Question: which of the 13 crystals that contain aluminium reaches a minimum direct gap of 3.234 eV, within 0.100 eV? It is answered by calculating one candidate at a time with G0W0@r2SCAN in VASP 6.6.1. All structures come from an earlier relaxation with r2SCAN, a different method.

For all candidates, the mean atomic mass is given below:

| candidate | mean atomic mass (u) |
|---|---|
| AlSe (Pnnm) | 52.98 |
| Al2Ga3As5 (Imm2) | 63.77 |
| AlIn6Sb7 (R3) | 112.02 |
| AlGaIn2N4 (R3m) | 47.80 |
| AlGa2P3 (I-4m2) | 43.23 |
| AlB2N3 (Imm2) | 15.10 |
| AlAs (zinc blende) | 50.95 |
| Al2O3 (C2/m) | 20.39 |
| BaHfAl2O6 (P4/mmm) | 46.58 |
| AlInAs2 (P3m1) | 72.91 |
| Al7Sb2As2P3 (R3m) | 48.23 |
| AlIn2N3 (Imm2) | 49.77 |
| Al3Ga2As4P (Imm2) | 55.11 |

To choose the next candidate, use the trend seen earlier for crystals that contain aluminium: those with a higher mean atomic mass mostly have a smaller minimum direct gap.

For AlIn6Sb7, the first candidate, the calculation gives 0.526 eV. Below the target: a lower mean atomic mass is needed, and AlInAs2, at 72.91 u, gives 1.510 eV. To bring the value up, AlAs is taken next, since its mean atomic mass is lower (50.95 u). The result is 3.247 eV. Here the crystal meets the target of 3.234 eV, and no further candidates need checking.